Target: a bulk modulus of 171.85 GPa for MgO (rock salt), within 2.00 GPa, to be reached by adjusting the biaxial strain in the (111) plane. Runs use PBEsol in Quantum ESPRESSO 7.5. Runs are possible only at -3.6, -2.4, -1.2 and 0 %.

Starting at −2.4 %: 185.06 GPa.

The value is above the target. A single run says nothing about direction, so −1.2 % is tried as well and gives 170.76 GPa. Target reached within the tolerance after two runs, so no further runs are needed.